Search over share of F replaced by H for a wanted onset of strong absorption in CaF2 (fluorite)

Goal: the share of F replaced by H at which CaF2 (fluorite) has an onset of strong absorption of 11.3 eV, within 0.3 eV. Calculations with r2SCAN (shifted to the r2SCAN0 gap) in VASP 6.6.1. Choice of setting is restricted to 0, 37.5, 50, 87.5 and 100 %.

Beginning at 100 %: 5.2 eV. Since the first run already sat at an end of the range and came out too low, the search can only move the other way. 87.5 % gives 5.7 eV. Right direction, not far enough. Next 37.5 %: 7.7 eV. Moving further the same way, to 0 %: 11.1 eV. That meets the target of 11.3 eV within tolerance after four runs. Search complete.

Each run made so far appears below, in the order it was made.

| share replaced (%) | onset of absorption above 10 per μm (eV) |
|---|---|
| 100 | 5.2 |
| 87.5 | 5.7 |
| 37.5 | 7.7 |
| 0 | 11.1 |